Searching crystals that contain cadmium for a given minimum direct gap

Question: which of 11 crystals that contain cadmium has a minimum direct gap of 4.59 eV, within 0.10 eV? The minimum direct gap is calculated with PBE in VASP, one candidate at a time.

Known formation energies of the candidates, from earlier calculations:

| candidate | structure | formation energy (eV/atom) |
|---|---|---|
| La2CdSe4 | I-42d | -1.542 |
| Cd5Te3Se2 | Cm | -0.516 |
| Cd3Pb3Te4Se2 | P3m1 | -0.366 |
| Mg3CdO4 | C2/m | -2.239 |
| ZnCd3PbTe4Se | C222 | -0.403 |
| CdTiO3 | R3c | -2.233 |
| Ba2CdB6O12 | R-3 | -2.507 |
| ZnCd3HgTe5 | R3m | -0.387 |
| MgCd2GeO4 | Amm2 | -1.318 |
| CsCdIF2 | Pmmm | -1.908 |
| Zn2CdO3 | C2 | -1.267 |

The choice uses a trend from earlier results for crystals that contain cadmium: where the formation energy is higher, the minimum direct gap is mostly smaller. The search starts with CsCdIF2, which gives 2.25 eV. The result is below the target. A lower formation energy is needed, so Ba2CdB6O12 (-2.507 eV/atom) comes next and gives 4.65 eV. This is the crystal sought, and the search stops here after two runs.